The target is a maximum instantaneous d-shell moment of 2.82 μB, within 0.05 μB. There are 14 crystals that contain tin to choose from. Each is calculated in turn with PBEsol+DMFT in w2dynamics. Before these calculations, the structures had been relaxed with r2SCAN. The DMFT results are for the paramagnetic state at 600 K. We start from known values of the maximum lasting d-shell moment. Earlier calculations give them for all candidates, as listed below.

<table>
<tr><th>candidate</th><th>max. lasting moment of a d shell (μB)</th></tr>
<tr><td>RhSn (P2_13)</td><td>0.0</td></tr>
<tr><td>VSnO4 (Cmmm)</td><td>1.0</td></tr>
<tr><td>NiCuAu2Sn4 (C2/m)</td><td>0.0</td></tr>
<tr><td>CoAuSn4 (P4/mmm)</td><td>0.2</td></tr>
<tr><td>SrCaCo8Sn4 (I422)</td><td>0.7</td></tr>
<tr><td>Ni3Cu3Sn2 (Pm)</td><td>0.1</td></tr>
<tr><td>Ni3Sn2Sb (P6/mmm)</td><td>0.1</td></tr>
<tr><td>FeSn2 (I4/mcm)</td><td>1.5</td></tr>
<tr><td>Fe2IrSn (F-43m)</td><td>2.7</td></tr>
<tr><td>NiSnSb (half-Heusler)</td><td>0.1</td></tr>
<tr><td>NiCuAg2Sn4 (C2/m)</td><td>0.0</td></tr>
<tr><td>Ba3Nb2SnO9 (P-3m1)</td><td>0.4</td></tr>
<tr><td>NiAu5Sn6 (R-3)</td><td>0.0</td></tr>
<tr><td>NbRhSn (half-Heusler)</td><td>0.0</td></tr>
</table>

We choose candidates using a trend in earlier results for crystals that contain tin. In these, the maximum instantaneous d-shell moment is mostly larger when the maximum lasting d-shell moment is larger.

The first candidate is VSnO4. Its maximum instantaneous d-shell moment comes out at 1.54 μB.

This is under the target. Next is Fe2IrSn, with a larger maximum lasting d-shell moment of 2.7 μB. The result is 2.84 μB.

The result is close enough to the target of 2.82 μB. This crystal is the answer, found after two runs.